Selection of a crystal from crystals that contain indium by its effective electron mass

Among 8 crystals that contain indium, one with an effective electron mass of 0.437 mₑ (within 0.020 mₑ) is sought. Candidates are calculated one after the other with PBEsol in VASP.

Earlier calculations provide band gap for all candidates, as summarised below.

```
candidate      structure  band gap (eV)
Al2GaIn3As4P2         P1            0.7
AlGaIn3P5           Imm2            1.1
Li6InAuS4            R-3            1.3
CaIn2Se4            Aem2            1.3
In3AsP2           Cmc2_1            0.3
In2Se3              P6_1            1.0
YScAlInO6             R3            3.4
AlInHgTe4            I-4            0.9
```

For crystals that contain indium, earlier results show that a larger band gap mostly goes with a larger effective electron mass. This was used to guide the choice.

The search begins with In2Se3. Its effective electron mass comes out as 0.112 mₑ.

The value is too low. A candidate with a larger band gap, YScAlInO6 at 3.4 eV, was calculated next and yields 0.442 mₑ.

The search therefore stops here, since this is the crystal that was sought.